### Searching crystals of space group P-4m2 for the desired band gap

The aim here is to find which of 10 crystals of space group P-4m2 has a band gap of 2.3 eV within 0.1 eV, calculating the band gap with LDA in GPAW for one candidate at a time. The geometries were taken from an earlier relaxation with PBE+D3(BJ). The candidates are listed below together with their mean atomic mass, known in advance.

```
candidate  mean atomic mass (u)
CuSbTe2                     110
YCuTe2                      102
TiSO                         32
ZrSO                         46
TiSiS4                       34
LiAlS2                       25
CdCl2                        61
CuBiTe2                     132
LiGaS2                       35
HfSO                         76
```

Since earlier results for crystals of space group P-4m2 mostly pair a higher mean atomic mass with a smaller band gap, candidates were chosen with this in mind.

The first candidate is CuSbTe2, whose band gap comes out as 0.0 eV.

Since the result lies below the target, the next candidate has a lower mean atomic mass. It is LiAlS2, at 25 u, and it gives 2.3 eV.

This is the crystal the search was looking for, so no further candidates were examined.